The goal is a density of 6.34 g/cm³, with a tolerance of 0.20 g/cm³. We go through 10 crystals that contain titanium one at a time and calculate the density with MACE-MPA-0 in MACE 0.3.16.

The mean atomic mass of each candidate is already known and appears in the table below.

| candidate | mean atomic mass (u) |
|---|---|
| TiW2 (cubic Laves) | 138.5 |
| LaTiGe (P4/nmm) | 86.5 |
| ZrTi2N3 (P2/m) | 38.2 |
| TiNbCo8W2 (R3m) | 81.7 |
| ZrHf2TiN4 (C2/m) | 69.0 |
| Ba2Ti3PbO9 (P3m1) | 51.3 |
| TiSnPb2O6 (R3m) | 67.7 |
| NaLi3TiSe4 (P-43m) | 45.3 |
| TiZnTl2S4 (C2/m) | 81.3 |
| TiTa2 (cubic Laves) | 136.6 |

The choice follows a trend in earlier results for crystals that contain titanium: where the mean atomic mass is higher, the density is mostly higher as well.

1. For the first candidate, TiTa2, the calculation yields a density of 11.79 g/cm³.
2. To bring the result down toward the target, we choose a lower mean atomic mass: TiZnTl2S4 with 81.3 u, giving 5.94 g/cm³.
3. A straight line through the last two results puts the target at a mean atomic mass of about 85.1 u. Of the remaining candidates, LaTiGe comes nearest (86.5 u) and gives 6.25 g/cm³.

With 6.25 g/cm³, LaTiGe falls within the tolerance, and the search stops after three runs.